## Searching among crystals that contain palladium for a target volume per atom

Among 12 crystals that contain palladium, we search for one with a volume per atom of 10.75 Å³ within 0.20 Å³, calculating each candidate separately with SevenNet-0 in SevenNet 0.13.0.

The candidates and their known mean atomic masses are listed in the table.

```
candidate   structure  mean atomic mass (u)
NiPdGe         P4/nmm                    79
InNiPd         P4/nmm                    93
HfCo2PdSi4         Pm                    64
Au2Pd          I4/mmm                   167
Fe2PdPt          Cmcm                   103
AlPd             R-3m                    67
HgPd5            P3m1                   122
PdIrSiGe           Pm                   100
CdPdO2           Pmna                    63
Li2PdO2          Immm                    30
MgPd2Sn2       P4/nmm                    95
Co5Ni4Pd         P3m1                    64
```

The choice was guided by earlier results for crystals that contain palladium, among which those with a higher mean atomic mass mostly also have a larger volume per atom. The first candidate is HgPd5, and its volume per atom comes out as 16.47 Å³. Since the value is too high, the next candidate is HfCo2PdSi4, with a lower mean atomic mass of 64 u. Its result is 13.87 Å³. Because this is too high, we move to a lower mean atomic mass and calculate Li2PdO2, whose mean atomic mass is 30 u. This gives 10.80 Å³. This crystal is therefore the one the search was looking for.